Finding the biaxial strain in the (001) plane that gives W5Se4S6 (Cm) a wanted density

Here we search for the biaxial strain in the (001) plane that gives W5Se4S6 (Cm) a density of 8.76 g/cm³, within 0.01 g/cm³, using PET-OMat-S+D3(BJ) in UPET 0.3.1. Only the settings -2.4, -1.6, -0.8 and 0 % are available for runs.

At -0.8 %, the first result is 8.60 g/cm³.

Because stretching a crystal usually lowers its density, a value that is too low points to -2.4 %. That run gives 8.76 g/cm³. This meets the target within the tolerance, and the search ends.